Question: at which biaxial strain in the (0001) plane does the strain normal to the plane of WMoTe4 (P-6m2) reach 0.882 %, within 0.200 %? Calculations with rev-vdW-DF2 in Quantum ESPRESSO 7.5 answer it. Runs are available only at -3, -1.5, +1.5 and +3 %.

The first run is at +3 %. It gives −1.537 %. Current value: too low. It is known that a crystal that is stretched in a plane usually gets thinner across it. That points to −1.5 %, which gives 0.748 %. That is close enough to 0.882 %. Search done after two runs.